## Finding the biaxial strain in the (0001) plane that gives TiPbBi2O6 (R3) a target electronic permittivity

The question here is at which biaxial strain in the (0001) plane the electronic permittivity of TiPbBi2O6 (R3) reaches 7.735, within 0.006, and we answer it with PBEsol calculations in VASP. Runs are only possible at the following settings: -1, 0, +1 and +2 %.

Starting from 0 %, the result is 7.645. The value is too low, and one run cannot show which direction helps, so we add a run at -1 %, giving 7.622.

The value changed in the wrong direction, so we go to the other side, to +2 %, and get 7.736. The result is within the tolerance, which completes the search after three runs. By interpolation between the runs, exactly 7.735 corresponds to about +1.98 %.